The search covers 11 films with (001) faces and looks for an electron affinity of 3.0 eV within 0.1 eV. Each candidate is calculated in turn with PBEsol in SIESTA 5.4.2.

The following band gaps come from earlier calculations on the candidates.

```
candidate      crystal structure    film  band gap (eV)
HfO2(001)                   Pbca   5.0 Å           3.12
GeTe(001)              rock salt   4.3 Å           0.52
CdBiS2Cl(001)               Pnma  12.5 Å           0.97
ZnP2(001)               P4_12_12   4.6 Å           1.60
CsClO4(001)                F-43m   8.1 Å           5.61
YTaO4(001)                  P2_1   5.3 Å           2.96
ZrHfO4(001)               P2_1/c  10.8 Å           3.55
HfNb2O6(001)            P4_2/mnm   4.5 Å           1.61
BaSe(001)              rock salt  13.1 Å           2.17
NaCl(001)              rock salt   5.6 Å           5.42
LiGaO2(001)             I4_1/amd   6.4 Å           1.11
```

In earlier results on films with (001) faces, band gaps and electron affinities mostly move in opposite directions, a larger band gap going with a smaller electron affinity. The search relies on this.

1. The first candidate is BaSe(001), with an electron affinity of 1.7 eV.
2. To raise the result, GeTe(001) is tried, with a smaller band gap of 0.52 eV. It gives 3.9 eV.
3. A straight line through the last two results puts the target at a band gap of about 1.19 eV. Of the remaining candidates, LiGaO2(001) comes nearest (1.11 eV) and gives 4.6 eV.
4. Against the rule of thumb, LiGaO2(001) moved the result away from the target. Band gap alone does not decide, and the search goes on. Since the value is too high, the next candidate is HfNb2O6(001), whose band gap is larger (1.61 eV). Result: 3.0 eV.

This is the crystal being looked for. The search ends after four runs.